**Selecting from crystals of space group R3m by net spin moment per atom outside the frozen 4f shells**

The task is to find, among 10 crystals of space group R3m, a crystal with a net spin moment per atom outside the frozen 4f shells of 0.85 μB, within 0.07 μB. The net spin moment per atom outside the frozen 4f shells is computed for one candidate after another, using PBE in VASP 6.6.1.

The table lists the volume per atom of each candidate. These values come from earlier calculations.

```
candidate    volume per atom (Å³)
Pr2Mn4Co13                   13.4
TmMn3Pt8Si4                  15.5
SmErFe17                     13.5
Pr3MgNi14                    14.3
Nd2Co14Sn3                   14.7
NdTmV4Fe13                   13.6
PrErCo6                      14.8
Tm2Cr4Ru13                   15.1
NdSmFe17                     13.8
ErHf4Mn5Sn5                  21.5
```

We can use a trend found in earlier results for crystals of space group R3m. In these crystals, the net spin moment per atom outside the frozen 4f shells is mostly smaller where the volume per atom is larger. That guides our choice.

Step 1: calculate TmMn3Pt8Si4. The result is 0.25 μB. The result falls short of the target. The next candidate should have a smaller volume per atom. We take SmErFe17, whose volume per atom is 13.5 Å³, and obtain 2.03 μB. The linear estimate gives a volume per atom of 14.8 Å³. The best match left is PrErCo6, at 14.8 Å³. The calculation gives 0.86 μB. The value matches the target within the tolerance. This crystal is the one sought, found after three runs.